# Volume per atom of RbHf2AlO6 (P4/mmm) tuned by share of O replaced by S

Goal: a volume per atom of 14.4 Å³ (within 0.6 Å³) for RbHf2AlO6 (P4/mmm), to be reached by adjusting the share of O replaced by S. All runs used PBE in VASP. Settings available for the runs: 0, 16.7, 66.7, 83.3 and 100 %. Nothing in between could be run.

First run at 100 %: 25.8 Å³. The first run had used a setting at one end of the range, and its result was too high. Only settings on one side were left, so 66.7 % came next. It gave 20.9 Å³. From a straight line through the last two points, the target lay at about 23 %. At 16.7 %, the nearest available setting, the result was 16.5 Å³. The change went toward the target but did not reach it. A run further on, at 0 %, gave 14.6 Å³. The result lay within the tolerance, so the search stopped there.